## ZnSnAs2 (I-42d): finding the biaxial strain in the (001) plane that gives the wanted band gap

At which biaxial strain in the (001) plane does the band gap of ZnSnAs2 (I-42d) reach 0.609 eV, within 0.007 eV? I answered this with evGW@r2SCAN calculations in VASP. I used structures that had already been relaxed with HSE06. Runs are possible at -1, -0.5, 0, +0.5 and +1 % and at no other settings.

First run: -0.5 %, result 0.682 eV. That is too high, and one run does not show which way to go, so I tried 0 %. It gives 0.668 eV. I kept going the same way, to +0.5 %, and got 0.609 eV. The target of 0.609 eV is met within the tolerance, and the search stops.